Using r2SCAN in the unnamed code, we calculate the elastic constant C33 of 10 crystals of space group R-3m one at a time until one reaches 136.7 GPa, within 10.0 GPa.

Earlier calculations give the mean nearest-neighbour distance of each candidate:

```
candidate  mean nearest-neighbour distance (Å)
Lu2C                                      2.40
Hf2Ni3S2                                  2.34
ZrAlC2                                    2.24
ZrW3C4                                    2.20
SnN3                                      1.68
InAgSe2                                   2.81
SrSi2                                     2.72
Mg3Sn2S2                                  2.65
CuBiO2                                    1.95
Ti3Co4Pt                                  2.41
```

Earlier results on crystals of space group R-3m point to a trend: where the mean nearest-neighbour distance is larger, the elastic constant C33 is mostly lower. This trend guides the choice.

We begin the search with Hf2Ni3S2 and obtain 291.6 GPa. That is too high, so we turn to a crystal with a larger mean nearest-neighbour distance: SrSi2, with 2.72 Å. It gives 140.5 GPa. With this crystal the search is complete after two runs, since it is the one we are looking for.